## Dependence of the mean nearest-neighbour distance of ZrHfCo4Si4 (C2/m) on the biaxial strain in the (001) plane

To find the biaxial strain in the (001) plane for which the mean nearest-neighbour distance of ZrHfCo4Si4 (C2/m) is 2.352 Å (within 0.002 Å), I ran a series of PBE calculations in SIESTA 5.4.2. Only -2.4, -1.6, -0.8 and 0 % can be used as settings.

I started at 0 %, which gives 2.373 Å. The value so far is too high. Since stretching a crystal usually moves its atoms apart, I moved to -0.8 %, which gave 2.365 Å. A linear estimate from the last two points gives about -2.10 %, so I chose the nearest available setting, -2.4 %. This yields 2.340 Å. A straight line through the last two runs reaches the target at about -1.63 %. The nearest available setting is -1.6 %, which gives 2.352 Å. The value is within the tolerance, so the search was complete after four runs.